## Locating a target density among crystals that contain aluminium

The task is to pick, from 12 crystals that contain aluminium, a crystal with a density of 3.499 g/cm³ within 0.200 g/cm³. We calculate the density with PBEsol+D3 in GPAW 26.7.0, one candidate at a time.

For each candidate, the mean atomic mass is known in advance, as listed here.

| candidate | mean atomic mass (u) |
|---|---|
| Al3Cu (Cu3Au type) | 36.1 |
| AlAu (CsCl type) | 112.0 |
| Ti3Al (Fm-3m) | 42.6 |
| AlNi (CsCl type) | 42.8 |
| Ti3Al (P-6m2) | 42.6 |
| AlNi3 (Fm-3m) | 50.8 |
| Al2Cu (I4/mmm) | 39.2 |
| Al3Cu (P4/mmm) | 36.1 |
| TiAl (WC type) | 37.4 |
| AlNi (P4/mmm) | 42.8 |
| KAlO3 (cubic perovskite) | 22.8 |
| TiAl3 (Pmm2) | 32.2 |

In earlier results for crystals that contain aluminium, the mean atomic mass and the density mostly rise together, those with a higher mean atomic mass having a higher density. We follow this trend in choosing.

We begin with Ti3Al (Fm-3m), which gives 4.545 g/cm³. The value lies above the target, so the next candidate should have a lower mean atomic mass. We choose TiAl3 (32.2 u) and obtain 3.457 g/cm³. This is the crystal we wanted, and the search ended after two runs.